Crystals of space group P6_3/mmc with a given maximum instantaneous d-shell moment

This entry searches 11 crystals of space group P6_3/mmc for a maximum instantaneous d-shell moment of 1.82 μB within 0.09 μB. Each candidate is calculated in turn with PBEsol+DMFT in w2dynamics. All crystal structures are those relaxed with r2SCAN before the present runs. DMFT describes the paramagnet at 600 K. Earlier calculations give the maximum lasting d-shell moment of each candidate, listed below.

<table>
<tr><th>candidate</th><th>max. lasting moment of a d shell (μB)</th></tr>
<tr><td>TaRu3</td><td>0.13</td></tr>
<tr><td>TiN</td><td>0.07</td></tr>
<tr><td>CrCoGe</td><td>2.93</td></tr>
<tr><td>CsVCl3</td><td>2.91</td></tr>
<tr><td>MnCoGe</td><td>3.14</td></tr>
<tr><td>YNbN2</td><td>0.03</td></tr>
<tr><td>Ni3Ge</td><td>0.08</td></tr>
<tr><td>V2AlN</td><td>0.20</td></tr>
<tr><td>Cr2AlN</td><td>1.80</td></tr>
<tr><td>NiCu3</td><td>0.15</td></tr>
<tr><td>Nb2Al3Ir</td><td>0.09</td></tr>
</table>

In earlier results for crystals of space group P6_3/mmc, those whose maximum lasting d-shell moment is larger mostly have a larger maximum instantaneous d-shell moment. The selection follows this rule, restricted to crystals of space group P6_3/mmc.

1. TiN comes first and gives 1.44 μB.
2. The result falls short of the target. Next is V2AlN, whose maximum lasting d-shell moment is larger at 0.20 μB, and it gives 1.84 μB.

This crystal is the one sought, and the search ends after two runs.